Which of 10 crystals that contain silicon has a mean nearest-neighbour distance of 2.1853 Å, within 0.0100 Å? The mean nearest-neighbour distance is calculated with rigid-ion Morse in LAMMPS 22 Jul 2025, one candidate at a time.

The mean atomic mass of each candidate is already known and is listed below:

```
candidate	structure	mean atomic mass (u)
Zr3SiO8	P2/m	35.81
Ba6SiSnO10	I-42m	62.82
TiSiO4	P-6m2	23.32
ZrSiO4	P4/nbm	30.55
SiO2	P3_121	20.03
SrZnSi2O6	C2/c	30.52
ZrSiSnO6	P2	37.11
Mg3SiO5	P4/nmm	20.11
Mg2SiO4	I4/mmm	20.10
Si3SnO8	R3m	27.58
```

For crystals that contain silicon, the mean atomic mass and the mean nearest-neighbour distance mostly rise together in earlier results, with a higher mean atomic mass going with a larger mean nearest-neighbour distance. The choice below follows this.

We start with Mg3SiO5. Its mean nearest-neighbour distance comes out as 1.7970 Å. Too low. A higher mean atomic mass is needed, so ZrSiSnO6 (37.11 u) is next, giving 1.7528 Å. Moving to ZrSiSnO6 took the value away from the target. Since mean atomic mass does not tell the whole story, the search continues. Since the result is too low, we pick a crystal with a higher mean atomic mass, namely Ba6SiSnO10 (62.82 u), and get 2.1828 Å. Here the search ends, since this is the crystal we wanted.